# Search over biaxial strain in its plane for a target minimum direct gap of ZrHf4Se10 (single layer)

For ZrHf4Se10 (single layer), the question was at which biaxial strain in its plane its minimum direct gap would equal 0.911 eV, within 0.020 eV. It was answered with PBEsol calculations run in CP2K. Runs were possible only at 0, +1.2, +2.4 and +4.8 %.

At 0 %, the first result was 0.418 eV. Starting from an extreme setting gave a value that was too low. With every remaining setting on one side, +2.4 % was tried next, and the result was 0.687 eV. The straight line through the two latest points met the target at about +4.4 %. At +4.8 %, the nearest available setting, the result was 0.912 eV. The result matched the target of 0.911 eV within the tolerance, and no further runs were made.